A search among crystals that contain lithium for a wanted elastic constant C33

The task is to find, among 11 crystals that contain lithium, one whose elastic constant C33 equals 64.2 GPa within 2.0 GPa. Calculations with PET-OMAD-S in UPET are done one candidate at a time.

The volume per atom of each candidate is known from earlier calculations. The values are listed below.

```
candidate  structure  volume per atom (Å³)
KLiSe         P4/nmm                  23.8
KLiS          P4/nmm                  21.0
LiGaTe2        I-42d                  29.3
Li2Pb5        P4/mbm                  26.7
LiBe2SiGe     P4/nmm                  13.9
RbLiS         P4/nmm                  22.9
CaLi2PbO4      I-42m                  12.3
Li2Cu            R3m                  13.8
Li2InAs       P4/mmm                  17.2
LiAs          P4/mmm                  15.7
LiAg        I4_1/amd                  15.5
```

We draw on earlier results for crystals that contain lithium. In these, a larger volume per atom usually comes with a lower elastic constant C33. The search is guided accordingly.

1. The search starts with Li2InAs, which gives 44.2 GPa.
2. Too low. We move to a smaller volume per atom and select LiBe2SiGe, with 13.9 Å³. There the value is 189.0 GPa.
3. A straight line through the two latest results suggests a volume per atom of about 16.7 Å³. Since LiAs lies nearest, at 15.7 Å³, it is calculated next. The value is 87.0 GPa.

This search closes without a result after three runs. Its guiding rule and the values found so far point to a volume per atom above 15.7 Å³ and below 17.2 Å³. No candidate left untried lies in that window. The best approach was 44.2 GPa, for Li2InAs.